A crystal of required mean nearest-neighbour distance, sought among crystals that contain hafnium

The task is to find, among 11 crystals that contain hafnium, one with a mean nearest-neighbour distance of 2.835 Å to within 0.010 Å. Candidates are calculated one by one with r2SCAN+D3(BJ) in VASP 6.6.1.

The candidates and their known mean atomic masses are listed here.

| candidate | structure | mean atomic mass (u) |
|---|---|---|
| Hf2NbTe6 | P-31c | 135 |
| ZrHfNb2Se8 | P2/m | 91 |
| HfSnSe4 | P2/m | 102 |
| Zr2HfSnTe8 | Cm | 125 |
| HfNbS4 | P-3m1 | 67 |
| Hf2Sn2Te5S3 | Pm | 111 |
| HfTaTe4 | P2/m | 145 |
| Hf2TiSe6 | C2/m | 98 |
| Hf2NbTe6 | P-31m | 135 |
| Zr3HfS8 | C2/m | 59 |
| HfTeS | P2_1/m | 113 |

For crystals that contain hafnium, earlier calculations indicate that the mean nearest-neighbour distance is mostly larger where the mean atomic mass is higher. The selection of candidates follows this trend.

ZrHfNb2Se8 is taken first. Its mean nearest-neighbour distance is 2.620 Å.

With the result below the target, Hf2NbTe6 (P-31c) follows, having a mean atomic mass of 135 u, which is higher. Its result is 2.835 Å.

As the value meets the target of 2.835 Å within the tolerance, the search ends with this crystal.